The question considered here is which of 14 films with (11-20) faces that contain aluminium has a surface energy of 1.723 J/m², within 0.050 J/m². The surface energy is calculated for one candidate at a time with PET-OMat-S in UPET 0.3.1.

For each of the candidates, the mean nearest-neighbour distance is already known from previous calculations and is shown below.

| candidate | crystal structure | film | mean nearest-neighbour distance (Å) |
|---|---|---|---|
| AlIn4Sb5(11-20) | R3m | 6.8 Å | 2.815 |
| ScAlP2(11-20) | P3m1 | 4.0 Å | 2.358 |
| AlB2AsP2(11-20) | P3m1 | 5.2 Å | 2.020 |
| AlGa2SbP2(11-20) | P3m1 | 8.0 Å | 2.412 |
| Al5As4P(11-20) | R3m | 8.0 Å | 2.423 |
| YScAlN3(11-20) | P3m1 | 9.5 Å | 2.052 |
| GaAlSb2(11-20) | R3m | 13.2 Å | 2.682 |
| Ti3NbAl2C2(11-20) | P3m1 | 7.7 Å | 2.233 |
| AlInAsP(11-20) | R3m | 16.3 Å | 2.467 |
| AlSb(11-20) | wurtzite | 13.0 Å | 2.678 |
| Al2Co(11-20) | P-3m1 | 4.1 Å | 2.379 |
| AlGaInSb3(11-20) | P3m1 | 8.9 Å | 2.713 |
| AlNi(11-20) | R-3m | 5.4 Å | 2.415 |
| TaAl(11-20) | R-3m | 4.4 Å | 2.711 |

Among films with (11-20) faces that contain aluminium, a larger mean nearest-neighbour distance has generally gone together with a lower surface energy in earlier results, and the search makes use of this.

For AlInAsP(11-20), the first candidate, the calculation yields 0.481 J/m². Since the value is too low, YScAlN3(11-20) is calculated next, its mean nearest-neighbour distance (2.052 Å) being smaller. The result is 1.743 J/m². Since this result is within the tolerance, the crystal in question is the one looked for.